Among 14 point defects in crystals that contain oxygen, we look for a change in volume per atom of 41.400 % within 0.300 %, running SevenNet-0 calculations in SevenNet for one candidate at a time. Earlier calculations provide the distance to the site's neighbours of each candidate, listed below.

| candidate | crystal structure | defect | mean distance to neighbours (Å) |
|---|---|---|---|
| ScZnAlO4 | R3m | Sn-doped, cell of 28 atoms | 2.082 |
| Ga3InO6 | R3 | Ge-doped, cell of 40 atoms | 1.980 |
| Re2MoO9 | Cmmm | P-doped, cell of 24 atoms | 2.160 |
| BaSrTi2O6 | P4mm | F-doped, cell of 40 atoms | 2.146 |
| SrSnO3 | Imma | Cl-doped, cell of 40 atoms | 2.485 |
| BaZrO3 | cubic perovskite | P-doped, cell of 40 atoms | 2.413 |
| Mg2VO4 | spinel | Cl-doped, cell of 28 atoms | 2.395 |
| AlInO3 | R3c | Ge-doped, cell of 40 atoms | 1.983 |
| Al2O3 | C2/m | Ge-doped, cell of 30 atoms | 2.014 |
| YVO4 | I4_1/a | Hf-doped, cell of 24 atoms | 1.974 |
| ZrO2 | P4_2/nmc | 25% P | 2.495 |
| Cd2As2O7 | C2/m | N-doped, cell of 33 atoms | 1.776 |
| IrO2 | Pa-3 | Nb-doped, cell of 24 atoms | 2.039 |
| ZrTi2Pb3O9 | P4mm | F-doped, cell of 30 atoms | 2.009 |

Earlier results for point defects in crystals that contain oxygen show that those with a larger distance to the site's neighbours mostly have a larger change in volume per atom, and this guides the choice.

First we calculate F-doped ZrTi2Pb3O9 and obtain -2.114 %.

We are below the target and move to a larger distance to the site's neighbours: ZrO2 with 25% P, at 2.495 Å, yields 41.248 %.

This is the crystal in question, and the search ends after two runs.